For AlGa4P5 (Cm), which biaxial strain in the (001) plane gives a minimum direct gap of 1.43 eV? Within 0.02 eV is close enough. Calculations with WC in GPAW will tell. The calculations used structures already relaxed with a different method, PBE. The available settings are -1, 0, +1 and +2 %. No others can be run.

A first calculation at 0 % gives 1.78 eV. That is too high. A second point is needed to see the trend. At −1 % the value is 1.84 eV. Wrong direction. The next run is at +1 %, on the other side, and gives 1.60 eV. A straight line through the last two runs reaches the target at about +2.4 %. The nearest setting available is +2 %. It gives 1.43 eV. This meets the target of 1.43 eV. We stop here.